Here we have 10 crystals of space group R3m, and we want the one whose elastic constant C33 is 450.97 GPa, within 10.00 GPa. We'll compute elastic constant C33 candidate by candidate with SevenNet-l3i5 in SevenNet 0.13.0. Here is the mean nearest-neighbour distance of each candidate, from earlier calculations:

```
candidate   mean nearest-neighbour distance (Å)
RbS3Cl                                     2.53
GaHgSbTe                                   2.72
Li3VTe3S                                   2.38
Ti3Co8Mo                                   2.47
In4AsP2N                                   2.44
TaMoSiC                                    2.29
Zr2GaNi8Ag                                 2.53
Al3Ga2N5                                   1.91
MgCd3Se2S2                                 2.59
Hf2TiNb2C5                                 2.25
```

Looking at earlier results for crystals of space group R3m, we see that a larger mean nearest-neighbour distance usually comes with a lower elastic constant C33. That tells us where to look. We begin with TaMoSiC and get an elastic constant C33 of 360.68 GPa. Since the result is below the target, we pick Hf2TiNb2C5 with its smaller mean nearest-neighbour distance of 2.25 Å. That gives 450.43 GPa. This one meets the target of 450.97 GPa within the tolerance, which makes it the crystal we were after.